In this section, the share of Cl replaced by H was sought at which the Young's modulus of LiCl (rock salt) reached 71.0 GPa to within 2.0 GPa. The runs were made with PBEsol in VASP. Only the settings 0, 25, 50, 75 and 100 % were open to calculation.

Starting at 25 %, the calculation gave 61.0 GPa. As the result lay below the target and the direction was not yet known, a second run was made at 50 %. This gave 64.2 GPa. Moving further in the same direction, to 100 %, gave 96.7 GPa, since the last step had not gone far enough. The target lay between the results at 50 % and 100 %, so the next run was made at 75 %, between the two. It gave 71.1 GPa. This result met the target of 71.0 GPa within the tolerance, which ended the search after four runs.

The following table gathers all the runs in the order in which they were made.

```
share replaced (%),Young's modulus (GPa)
25,61.0
50,64.2
100,96.7
75,71.1
```